Goal: find the biaxial strain in the (001) plane that gives TiAg (P4/nmm) a c-axis product of resistivity and mean free path of 16.8 ×10⁻¹⁶ Ω m², to within 0.8 ×10⁻¹⁶ Ω m². Method: PBEsol in the unnamed plane-wave code. Only -1.5, 0, +1.5 and +3 % can be used as settings.

Starting at 0 % gives 19.2 ×10⁻¹⁶ Ω m². The value is too high. We do not yet know the direction, so we try +3 %. This gives 32.3 ×10⁻¹⁶ Ω m². Wrong direction. Next run: −1.5 %, on the other side. Result: 16.9 ×10⁻¹⁶ Ω m². That is close enough to 16.8 ×10⁻¹⁶ Ω m². We stop here.